**Locating the biaxial strain in the (0001) plane that sets the density of HfSn4Se10 (P-3m1)**

Calculations with r2SCAN+D3(BJ) in VASP were used to find the biaxial strain in the (0001) plane at which HfSn4Se10 (P-3m1) has a density of 6.07 g/cm³, within 0.01 g/cm³. No setting other than -1.5, -0.75, 0, +0.75 and +1.5 % is accessible to the calculations.

At 0 %, the first calculation gave 6.13 g/cm³.
So far the result is too high. It is known that stretching a crystal usually lowers its density. The search therefore moves to +0.75 %. There the value is 6.07 g/cm³.
This meets the tolerance. In total, the search required two runs.